Among 15 crystals that contain selenium, one with a density of 3.1 g/cm³, within 0.1 g/cm³, is wanted. Calculations with r2SCAN in VASP treat one candidate at a time. The candidates and their known mean atomic masses appear in the table.

```
candidate      structure  mean atomic mass (u)
Ag3AsSe4           I-42m                    89
Zn3CdTe2Se2           Pm                    90
CaSe            P6_3/mmc                    60
Cd2TeSe             C222                   108
Sn6Pb2Te2Se5S         Pm                   113
Na2BeSnSe4         I-42m                    61
MgCd4HgSeS5           Cm                    76
Ag2HgGeTe3Se          Cm                   119
BaSe           CsCl type                   108
Cd8Se5S3             R3m                    87
Ge4SnSe3S2          R-3m                    71
Pb2TeSe             P3m1                   155
CoCu2GeSe4         I-42m                    72
Zn5Te4Se             R3m                    92
Zn3Se2S           Cmc2_1                    64
```

Earlier work on crystals that contain selenium shows a common tendency. Those with the higher mean atomic mass mostly also have the higher density. The next candidate is chosen with this in mind.

A first calculation for Na2BeSnSe4 gives a density of 3.9 g/cm³.

Since the value is too high, the next candidate should have a lower mean atomic mass. For CaSe (60 u), the result is 3.1 g/cm³.

This value is close enough to the target of 3.1 g/cm³. The search among the crystals ends here.